Our target is a density of 6.492 g/cm³, with a tolerance of 0.400 g/cm³, somewhere among 13 crystals of space group P6/mmm. We calculate the candidates one by one with CHGNet 0.3.0 in the chgnet package.

The following table gives the known mean atomic mass of each candidate.

```
candidate  mean atomic mass (u)
Ti                         47.9
PrHg2                     180.7
ErSi2                      74.5
LaNi5                      72.1
ZrB2                       37.6
LuB2                       65.5
RhPb                      155.1
BaAu5                     187.0
LaIr5                     183.3
HfMn6Sn6                   93.9
Zr                         91.2
YB2                        36.8
LuOs3B2                   127.9
```

For crystals of space group P6/mmm, earlier results suggest that the density is mostly higher when the mean atomic mass is higher. The choice of candidates follows this trend.

First up is LuOs3B2, with a result of 15.957 g/cm³. Since the value is too high, we pick YB2, whose mean atomic mass is lower at 36.8 u. The calculation gives 5.029 g/cm³. From a straight line through the last two points, the target should lie near a mean atomic mass of 49.0 u. Among the remaining candidates, Ti (47.9 u) is closest, and it yields 4.574 g/cm³. The result for Ti moved away from the target, against the rule of thumb, so the mean atomic mass is not all that counts. The search goes on. Since the value is too low, we pick ErSi2, whose mean atomic mass is higher at 74.5 u. The calculation gives 6.589 g/cm³. That settles it after four runs: this crystal is the one we were looking for.